**Search for a target minimum direct gap among crystals of space group Imm2**

The question is which of 8 crystals of space group Imm2 has a minimum direct gap within 0.040 eV of 0.959 eV. SCAN calculations in VASP are done for one candidate at a time. The geometries were taken from earlier relaxations with r2SCAN.

Known values of mean atomic mass for each candidate are given in the table.

| candidate | mean atomic mass (u) |
|---|---|
| Cd4HgTe5 | 128.8 |
| LaSc3Se6 | 74.8 |
| LaSc3O6 | 37.0 |
| LaSc3S6 | 46.6 |
| MgZnHgTe3 | 112.2 |
| Zn2CdSe3 | 80.0 |
| Al3Ga2Sb5 | 82.9 |
| ZnCdHgSe3 | 102.5 |

Earlier results for crystals of space group Imm2 show that those with a higher mean atomic mass mostly have a smaller minimum direct gap. This was used to guide the choice.

The first candidate is LaSc3O6, with a minimum direct gap of 4.136 eV. The value is above the target, and MgZnHgTe3, with a higher mean atomic mass of 112.2 u, is tried next. It gives 0.835 eV. A straight line through the last two results puts the target at a mean atomic mass of about 109.4 u. Of the crystals left, ZnCdHgSe3 comes nearest, at 102.5 u, and gives 0.371 eV. This result for ZnCdHgSe3 does not follow the rule of thumb, as it is further from the target. Other factors besides mean atomic mass must matter. Because the result is too low, Al3Ga2Sb5 is calculated next, as its mean atomic mass of 82.9 u is lower. It gives 0.932 eV. Al3Ga2Sb5 gives 0.932 eV and meets the target after four runs.